The aim is to find, among 10 crystals of space group Imm2 that contain nitrogen, a crystal whose lattice parameter a is 3.080 Å within 0.020 Å. Each candidate is calculated in turn with r2SCAN+D3(BJ) in VASP 6.6.1. For all candidates, the mean atomic mass is known in advance, as listed below.

```
candidate    mean atomic mass (u)
AgS2N                          46
GaB7N8                         16
AlB3As2N2                      30
InB3As2N2                      41
B3SbN4                         26
AgSe2N                         70
ScB3N4                         17
ScB7N8                         15
AlB3N4                         14
Ga3In2As3N2                    69
```

Earlier results for crystals of space group Imm2 that contain nitrogen show that those with a higher mean atomic mass mostly have a larger lattice parameter a. This guides the choice among the candidates.

1. For InB3As2N2, the first candidate, the lattice parameter a is 3.159 Å.
2. This result is too high, so the next candidate should have a lower mean atomic mass. It is AlB3As2N2, with a mean atomic mass of 30 u, and gives 3.069 Å.

The result agrees with the target of 3.080 Å within the tolerance. This crystal is the one looked for.